This section asks which of 11 crystals of space group Fmmm reaches a longitudinal speed of sound of 4.92 km/s, to within 0.06 km/s. Candidates are calculated one by one with EAM in LAMMPS.

Earlier calculations give the volume per atom of every candidate. These values are collected in the table below.

```
candidate  volume per atom (Å³)
W6Mo                     15.847
TaW4                     16.203
TiMo6                    15.859
Ti2W5                    16.346
AgW2                     16.836
TaW6                     16.101
W4Mo3                    15.843
TiW6                     16.090
TiMo4                    15.955
Ta2Mo                    17.070
Fe4Ni                    11.458
```

For crystals of space group Fmmm, earlier results link volume per atom and longitudinal speed of sound. Those with a larger volume per atom mostly have a lower longitudinal speed of sound. This relation guides the choice.

Beginning with TiMo6, the calculated longitudinal speed of sound is 6.30 km/s. Since the result is too high, AgW2 is chosen next for its larger volume per atom of 16.836 Å³. It yields 4.47 km/s. Line through the last two results: volume per atom ≈ 16.596 Å³. Nearest candidate left is Ti2W5 at 16.346 Å³. It gives 4.96 km/s. This crystal is therefore the one that was sought.